We seek, among 10 crystals of space group Cm, a crystal whose effective hole mass equals 0.068 mₑ to within 0.010 mₑ, calculating the effective hole mass of each candidate in turn with VASP using r2SCAN.

As a starting point, the band gap of every candidate is available from earlier calculations, and these values are given in the following table.

| candidate | band gap (eV) |
|---|---|
| MgZnSe2 | 2.604 |
| Al2In4As3P3 | 1.134 |
| MgCd5S6 | 1.882 |
| AlGaIn3Sb5 | 0.357 |
| Cd3TeSeS | 0.980 |
| AlGa2In2As4P | 0.855 |
| Al3Ga3SbAs5 | 0.920 |
| Al2InBP4 | 0.750 |
| AlGaInP3 | 1.831 |
| Al4Ga2Sb5As | 0.826 |

Since earlier results for crystals of space group Cm show that those with a larger band gap mostly have a larger effective hole mass, the band gap of each candidate offered a guide to where its effective hole mass would lie. The search starts with MgZnSe2, for which the calculation gives 0.456 mₑ. Because the last value is too high, Al2InBP4 is chosen next for its smaller band gap of 0.750 eV, yielding 0.394 mₑ. The value lies above the target, which points to a candidate whose band gap is smaller. For AlGaIn3Sb5, with 0.357 eV, the result is 0.064 mₑ. As this result meets the target within the tolerance, this crystal is the one being looked for, and the search was complete after three runs.